We wish to identify which of 15 crystals of space group C2/m comes within 0.040 of a refractive index of 1.762. Each candidate is calculated separately in the unnamed plane-wave code with PBEsol. The following table gives the minimum direct gap for every candidate. These values were obtained in earlier calculations.

```
candidate    minimum direct gap (eV)
BaC2                            2.10
ZrIn2F6                         3.09
Al2Ga2SiO8                      3.56
Lu2Si2O7                        4.65
Mg2ZnC3N6                       3.15
ZrO2                            4.64
AlGa2Cu3O6                      1.34
Y2InCu3O6                       1.91
Al2Ga2SnO8                      2.91
Cs2LiGaH4F2                     2.39
MgC2                            3.51
ThCN                            1.95
Ba2LaTaO6                       3.75
Sc2GaIn2N5                      1.56
GaAlN2                          2.16
```

It helps to know a trend seen in earlier results for crystals of space group C2/m: a larger minimum direct gap usually comes with a lower refractive index. We rely on this trend when picking candidates.

The first candidate is BaC2, with a calculated refractive index of 1.934. We are above the target, so we look for a larger minimum direct gap. The choice falls on Cs2LiGaH4F2, with 2.39 eV, which gives 1.789. This crystal meets the target within the tolerance, which concludes the search.